### A search over the biaxial strain in the (001) plane for a given minimum optical phonon frequency of Li5GaTeN2 (P4/mmm)

Task: find the biaxial strain in the (001) plane that gave Li5GaTeN2 (P4/mmm) a minimum optical phonon frequency of 83.23 cm⁻¹, to within 0.40 cm⁻¹. The calculations were done with PBEsol in VASP 6.6.1. Only -1, -0.5, 0, +0.5 and +1 % were open to calculation, so the answer had to be chosen from among these values.

Starting at 0 %, we found 85.52 cm⁻¹.

As the first value was too high and its trend unknown, a second run was made at -1 %, which gave 88.81 cm⁻¹.

From the last two runs, a linear estimate put the target at about +0.70 %. The nearest setting we could use was +0.5 %. It gave 83.25 cm⁻¹.

This was within the tolerance of the target, and the search ended after three runs.